How to pick, from crystals that contain zinc, a crystal with a chosen Young's modulus

The task is to pick, from 14 crystals that contain zinc, the one whose Young's modulus is 81.3 GPa within 8.0 GPa. We work through the candidates one by one, using PBEsol in the unnamed plane-wave code. The following table collects the mean nearest-neighbour distance of each candidate from earlier calculations.

| candidate | structure | mean nearest-neighbour distance (Å) |
|---|---|---|
| K2MgZnF6 | Fm-3m | 2.165 |
| Mg4ZnCd3Te8 | R3m | 2.742 |
| Mg3ZnSi2 | Pn-3m | 2.687 |
| ZnGeN2 | R3m | 1.873 |
| Mg3ZnGe2O8 | R-3m | 1.870 |
| Mg3Zn2CdTe6 | P31m | 2.695 |
| Zn3CdSeS3 | P3m1 | 2.360 |
| Zn2Cd2SeS3 | R3m | 2.417 |
| ZnBe2CdTe3Se | Cm | 2.408 |
| Mg3ZnSi2O8 | R-3m | 1.783 |
| HfZn2Ga | P4/mmm | 2.783 |
| MgZn5O6 | P3m1 | 1.970 |
| CaMgZnO3 | P3m1 | 2.001 |
| ZnInAsTe | R3m | 2.528 |

Earlier results tell us something helpful about crystals that contain zinc: those with a larger mean nearest-neighbour distance mostly have a lower Young's modulus. We let this guide the search.

First up is MgZn5O6, for which we obtain 112.9 GPa.

The result is above the target. Following the rule of thumb, we move to a larger mean nearest-neighbour distance and choose K2MgZnF6 (2.165 Å), which gives 103.1 GPa.

If the mean nearest-neighbour distance and the result were linked by a straight line, the target would sit at about 2.599 Å. We choose ZnInAsTe, whose mean nearest-neighbour distance of 2.528 Å is closest, and get 63.8 GPa.

From a linear estimate through the last two points, the target lay near a mean nearest-neighbour distance of 2.366 Å. The nearest candidate left was Zn3CdSeS3, with 2.360 Å. Its result was 72.1 GPa.

The search is now finished, and it has not found the crystal we were after. From the rule behind the search and the values computed so far, the mean nearest-neighbour distance should fall between 2.165 Å and 2.360 Å. Checking the remaining candidates shows that none of them is in this range. The nearest result came from Zn3CdSeS3, at 72.1 GPa.